Target: volume per atom of SiS2 (I-42d) equal to 20.42 Å³ within 0.20 Å³, varying pressure. Method rSCAN, code GPAW. There are no runs outside 0, 1.5, 3 and 6 GPa, so intermediate settings cannot be checked.

A first run at 0 GPa yields 22.26 Å³. Current result: too high. Pressure lowers the volume per atom, so the correction points one way, and 3 GPa is the next run. It gives 20.37 Å³.

That is within the tolerance of the target, so the search stops here after two runs. For exactly 20.42 Å³, interpolation between the runs gives about 2.92 GPa.